At which pressure does the Fermi velocity of MnCd2Rh (Heusler) come to 4.612 ×10⁵ m/s, to within 0.005 ×10⁵ m/s? This question is addressed through PBE calculations carried out in Quantum ESPRESSO 7.5. The available settings are limited to 0, 1.5, 3, 4.5 and 6 GPa, and calculations at intermediate values are not possible.

The initial run was made at 0 GPa and produced 4.588 ×10⁵ m/s. The starting setting was the most extreme one available. Its value fell short of the target. Settings on the far side do not exist, so the search moved the other way. With 1.5 GPa, the value is 4.611 ×10⁵ m/s. The result is within the tolerance, so no further runs are required.